We searched for the biaxial strain in its plane that gave TiPbI3Cl3 (single layer) a minimum direct gap of 2.278 eV, within 0.004 eV. The calculations used HSEsol in VASP 6.6.1. A prior relaxation with PBEsol supplied the crystal structures. We could run the calculations at -1.6, -0.8, 0, +0.8 and +1.6 % and at no other settings.

The search began at 0 %, which gave 2.267 eV. That was too low. One run did not show which way to go, so we tried +0.8 %. It gave 2.278 eV. The target was 2.278 eV, and this result fell within the tolerance. The search ended.